**SrTe (rock salt): band gap against biaxial strain in the (111) plane**

Question: at which biaxial strain in the (111) plane does the band gap of SrTe (rock salt) reach 2.69 eV, within 0.02 eV? We answer this with G0W0@PBE calculations in VASP 6.6.1. Before these calculations, all structures had been relaxed with PBEsol. The list of possible settings is fixed: -3.6, -2.4, -1.2 and 0 %. Runs at other settings are not possible.

At 0 %, the first calculation gives 2.74 eV. The opening run used one end of the settings. Its value is above what we want. Only the settings on one side can help now. With −1.2 %, the result is 2.65 eV. The search ends without a match. The target, 2.69 eV, falls between the results for the neighbouring settings −1.2 % and 0 %. Both miss it by more than the tolerance. −1.2 % comes closest, at 2.65 eV. Interpolating linearly gives about −0.7 %.